## Finding a crystal with a given maximum zone-centre phonon frequency without LO shift among crystals that contain boron

Aim of this series: pick out, from 11 crystals that contain boron, a crystal with a maximum zone-centre phonon frequency without LO shift of 631 cm⁻¹ within 30 cm⁻¹, calculating one candidate at a time with GFN1-xTB in tblite 0.8.0.

Values of mean nearest-neighbour distance from earlier calculations, one per candidate:

```
candidate    structure  mean nearest-neighbour distance (Å)
B4PN3            P-43m                               1.6675
BP         zinc blende                               1.9810
B3AsP2              Cm                               1.9879
In4BP5              Cm                               2.3568
B6AsN5             R32                               1.5119
B4PN3             Imm2                               1.5247
B4AsP3            Amm2                               1.9878
AlB7As8          P-6m2                               1.9678
In3BAs2P2          R3m                               2.3788
AlB5P3N3          Amm2                               1.6234
B6PN5            P-6m2                               1.5646
```

Earlier results for crystals that contain boron showed that those with a larger mean nearest-neighbour distance mostly had a lower maximum zone-centre phonon frequency without LO shift. This guided the choice of candidates.

1. The first crystal calculated was B6AsN5, with a result of 1385 cm⁻¹.
2. Result too high. Moved to a larger mean nearest-neighbour distance with B3AsP2 (1.9879 Å): 768 cm⁻¹.
3. To bring the value down toward the target, a larger mean nearest-neighbour distance was tried: In4BP5, at 2.3568 Å, which gave 638 cm⁻¹.

Its result lay within the tolerance, so this was the crystal looked for. The search ended after three runs.